The biaxial strain in the (111) plane at which CuPd (CsCl type) has a Fermi velocity of 3.511 ×10⁵ m/s (tolerance 0.007 ×10⁵ m/s) is determined from a series of r2SCAN calculations with the unnamed code. Calculations are available only at -1.5, -1, -0.5 and 0 %.

Starting at 0 %, the value obtained is 3.448 ×10⁵ m/s. The value from the first run, taken at the outermost setting, was too low. This left one side of the range open, and -0.5 % was tried next, with the result 3.468 ×10⁵ m/s.

A straight line through the last two results puts the target near -1.58 %. At -1.5 %, the nearest setting available, the value is 3.582 ×10⁵ m/s. A straight line through the last two runs reaches the target at about -0.88 %. The nearest available setting is -1 %, which gives 3.513 ×10⁵ m/s. This meets the target within the tolerance. No further runs were made.